Matching the density of MgZnO2 (R-3m) to a target value through the share of Mg replaced by Cd

At which share of Mg replaced by Cd does the density of MgZnO2 (R-3m) come to 5.933 g/cm³, within 0.100 g/cm³? This is determined with PBEsol in VASP. No settings other than 0, 25, 50, 75 and 100 % were considered in the runs.

A first run at 50 % gives 6.517 g/cm³. This is too high, and the direction of the required change is not known from one run, so a second run is made at 25 %. It gives 5.917 g/cm³. This result lies within the tolerance, so no further runs are made. For exactly 5.933 g/cm³, interpolation between the runs suggests a setting of about 25.7 %.